The lattice parameter a of Ga4As3P (Pm) depends on the pressure. We look for the setting that gives 6.4538 Å, within 0.0030 Å. Each run uses PBEsol in VASP. Our data set gives results at 0, 0.5, 1, 1.5 and 2 GPa only.

The search starts at 0 GPa, with a result of 6.5084 Å. Here pressure usually shortens the lattice parameters. Our result is too high, so 1 GPa is the sensible next step. It yields 6.4807 Å. We draw a straight line through the last two results. It hits the target near 1.97 GPa. We run at 2 GPa, the closest setting, and get 6.4548 Å. The result is within the tolerance, so no further run is needed.